Question: at which biaxial strain in the (001) plane does the minimum direct gap of K3SiF7 (P4/mbm) reach 8.643 eV, within 0.007 eV? Calculations with HSE06@PBE in GPAW answer it. A relaxation with r2SCAN preceded these calculations. Runs can be made only at -2.25, -1.5, -0.75 and 0 %. Settings in between cannot be run.

A first calculation at 0 % yields 8.552 eV. A value that is too low at an end setting leaves one direction open. The search takes that direction. -0.75 % gives 8.596 eV. Draw a straight line through the last two results. It meets the target at roughly -1.55 %. Next run: -1.5 %, giving 8.647 eV. The result is close enough to the target 8.643 eV. No further run is needed.

The runs described so far are listed below in order.

| strain (%) | minimum direct gap (eV) |
|---|---|
| 0 | 8.552 |
| -0.75 | 8.596 |
| -1.5 | 8.647 |